We look for the biaxial strain in the (001) plane at which Rb2InAgBr6 (Fm-3m) has an in-plane stress of 1.0 GPa. A difference of 0.1 GPa is allowed. The runs use PBEsol in VASP. The available settings are -2.4, -1.2, +1.2 and +2.4 %. Runs at any other setting are not possible.

We begin with +1.2 % and obtain 0.5 GPa.

With the value too low, and knowing that more stretching needs more tensile stress, we choose +2.4 %. This run gives 1.0 GPa. This is close enough to 1.0 GPa. The search ends after two runs.